The question here is which of 11 crystals that contain lead has a band gap of 0.436 eV, within 0.080 eV. We calculate the band gap one candidate at a time with r2SCAN in VASP.

The table below lists the formation energy for each candidate, taken from earlier calculations.

```
candidate       structure  formation energy (eV/atom)
ZrTi2Pb3O9             Cm                       -2.64
In2Pb3O6           I4/mmm                       -1.32
Ag2Pb        antifluorite                        0.29
Cu3Pb              I4/mmm                        0.26
HgPb2Te2Se         I4/mmm                       -0.35
KPb2          cubic Laves                       -0.24
CsLaPb2O6          P4/mmm                       -1.79
Si5Sn2Pb            P-42m                        0.22
La2Zn6SiPb3         P-6m2                       -0.06
Ba4Sn3PbS8             P1                       -1.52
CdPb2Te3            P-3m1                       -0.47
```

To choose the next candidate, we lean on earlier results for crystals that contain lead, which show that those with a higher formation energy mostly have a smaller band gap.

Our first choice is HgPb2Te2Se, and we get 0.000 eV. As the result falls short of the target, CdPb2Te3, with a lower formation energy of -0.47 eV/atom, is calculated next and gives 0.342 eV. With the value below the target, In2Pb3O6 is tried next for its lower formation energy of -1.32 eV/atom. The result is 1.619 eV. One thing to write down before we move on: this search finished without a hit. The rule we searched by and the numbers so far both point to a formation energy between -1.32 eV/atom and -0.47 eV/atom, yet none of the candidates left untried has one in that range. Of everything we ran, CdPb2Te3 came closest, at 0.342 eV.